## Finding the biaxial strain in the (001) plane that gives Zr2HfTiO8 (P-1) a target band gap

We want to find the biaxial strain in the (001) plane that brings the band gap of Zr2HfTiO8 (P-1) to 2.42 eV, give or take 0.01 eV, using PBEsol in SIESTA 5.4.2. Runs can be done at -3, -1.5, 0, +1.5 and +3 %, but not at any setting in between or beyond.

The first run, at 0 %, gives 2.45 eV. Since the result is too high and the direction is not yet known, we make a second run at +1.5 %. The result is 2.42 eV. This lies within the tolerance, and we stop here after two runs.